The aim here is to find the pressure at which the lattice parameter a of ZnCdSeS (P3m1) equals 3.9438 Å to within 0.0050 Å. The calculations use Stillinger-Weber as implemented in LAMMPS. Calculations are available only at 0, 2, 4 and 6 GPa.

The search starts at 0 GPa, where the result is 4.0549 Å. It is known that pressure usually shortens the lattice parameters. Given a result that is too high, the search continued with 4 GPa, which gave 3.9794 Å. A straight line through the previous two results crosses the target at about 5.9 GPa. Taking the nearest available setting, 6 GPa, yields 3.9463 Å. This lies within the tolerance, and the search ends after three runs.